## A search over pressure for a target density of Rb2S (antifluorite)

Using PBEsol in Quantum ESPRESSO, we look for the pressure at which the density of Rb2S (antifluorite) comes to 2.997 g/cm³, with a tolerance of 0.040 g/cm³. Our runs are limited to the settings 0, 2, 4, 6 and 8 GPa.

The search starts at 8 GPa, where the result is 3.860 g/cm³. So far the result is too high. We know that pressure raises the density. This points to 6 GPa, which yields 3.692 g/cm³. Drawing a straight line through the last two results, we place the target at about −2.3 GPa. At 0 GPa, the nearest setting we can use, the result is 2.986 g/cm³. The search stops here, with three runs in total, because this value matches 2.997 g/cm³ closely enough.

To keep track of the steps, the table below sets out every run in the order in which it happens.

```json
[
  {"pressure (GPa)": 8, "density (g/cm³)": 3.860},
  {"pressure (GPa)": 6, "density (g/cm³)": 3.692},
  {"pressure (GPa)": 0, "density (g/cm³)": 2.986}
]
```